Which of 13 crystals that contain gallium has a maximum zone-centre phonon frequency without LO shift of 370.2 cm⁻¹, within 40.0 cm⁻¹? Candidates are calculated one at a time with SevenNet-l3i5 in SevenNet 0.13.0. From earlier calculations, the candidates have the following values of bulk modulus:

| candidate | bulk modulus (GPa) |
|---|---|
| AlGa2P2N (Imm2) | 86.61 |
| Ga2CO (P3m1) | 133.60 |
| AlGaS3 (R-3) | 90.05 |
| ScGaSi2O7 (C2) | 157.03 |
| Al2GaInSbP3 (P1) | 61.52 |
| Al2GaB3N6 (P3m1) | 223.26 |
| Ga3In2N5 (C2) | 152.35 |
| LaGaAu2O4 (C2/m) | 99.91 |
| GaCoO3 (cubic perovskite) | 198.50 |
| Al3Ga2In2P7 (I-4m2) | 70.09 |
| GaCuAgPt (Pmmm) | 143.91 |
| GaTlSb2 (P-4m2) | 36.16 |
| GaCo2As (P2_1) | 152.71 |

Among crystals that contain gallium, earlier results show that a higher bulk modulus mostly goes with a higher maximum zone-centre phonon frequency without LO shift. This guides the choice of candidates. Starting with Ga2CO, the result is 641.8 cm⁻¹. Too high. A candidate with a lower bulk modulus is next, AlGa2P2N (86.61 GPa), which gives 460.7 cm⁻¹. Linear estimate: bulk modulus of about 63.13 GPa. Nearest remaining candidate: Al2GaInSbP3 (61.52 GPa), giving 400.6 cm⁻¹. The crystal therefore meets the target 370.2 cm⁻¹, which completes the search.